**Tuning the volume per atom of LaSO (Cmce) by strain along [100] under uniaxial stress**

Question: at which strain along [100] under uniaxial stress does the volume per atom of LaSO (Cmce) reach 19.41 Å³, within 0.02 Å³? Answered by calculations with r2SCAN in the unnamed code. Only the settings -1.5, -0.75, 0, +0.75 and +1.5 % are available for calculation.

First result, at 0 %, is 19.56 Å³. Result so far: too high. Known relation: stretching a crystal usually gives it more volume. Next setting accordingly: -0.75 %. Value: 19.49 Å³. The last two runs, joined by a straight line, put the target near -1.61 %. Run at -1.5 %, the closest available: 19.41 Å³. The result lies within the tolerance around the target 19.41 Å³. The search stops after three runs.